The aim is to find the biaxial strain in the (001) plane at which the volume per atom of Mn6GeSnC2 (P4/mmm) reaches 10.42 Å³, within 0.04 Å³. This is determined by calculations with PBEsol in VASP. Of all conceivable settings, runs are possible only at -4.5, -3, -1.5 and 0 %.

At -1.5 %, the first calculation yielded 10.68 Å³. It is known that stretching a crystal usually gives it more volume. Because the current value is too high, -4.5 % was chosen next, and it yielded 10.21 Å³. A straight line through the last two runs reaches the target at about -3.2 %. The nearest available setting, -3 %, gave 10.44 Å³. The target of 10.42 Å³ is thereby met within the tolerance, and the search was stopped.